Here it is shown how one of 15 crystals that contain tantalum can be found with a density of states near the Fermi level within 0.03 states/eV per atom of 0.42 states/eV per atom. Each calculation is made with LDA in VASP 6.6.1 and covers a single candidate.

For each candidate, the mean nearest-neighbour distance has been calculated before. The values are as follows.

| candidate | structure | mean nearest-neighbour distance (Å) |
|---|---|---|
| HfTa2NbSi4 | Pmm2 | 2.64 |
| TaWC2 | R-3m | 2.18 |
| TiTaCo6 | P4/mmm | 2.47 |
| TaNb2P3 | Immm | 2.47 |
| TaNiGe | P6_3mc | 2.44 |
| TaAlAgRu | F-43m | 2.70 |
| Ta6CN2 | P-31m | 2.14 |
| Ba2TiTaO6 | Fm-3m | 2.16 |
| TaMoC2 | P-6m2 | 2.19 |
| ZrTa2Fe | P4/mmm | 2.70 |
| TaPb2BiO6 | P4/mmm | 2.21 |
| TaMo4 | Fmmm | 2.69 |
| Ta3Al5W2 | P4/mmm | 2.75 |
| TaMo3N4 | P-3m1 | 2.15 |
| TaNbCrC3 | P3m1 | 2.13 |

For crystals that contain tantalum, the mean nearest-neighbour distance and the density of states near the Fermi level have mostly risen together in earlier results: a larger mean nearest-neighbour distance went with a higher density of states near the Fermi level. The next candidate is chosen on this basis.

The first candidate is Ta3Al5W2, for which a density of states near the Fermi level of 0.57 states/eV per atom is obtained. The value is too high. The next candidate is therefore HfTa2NbSi4, whose mean nearest-neighbour distance of 2.64 Å is smaller, and 0.44 states/eV per atom is found for it. With this crystal the target is reached, so no further candidates need to be calculated.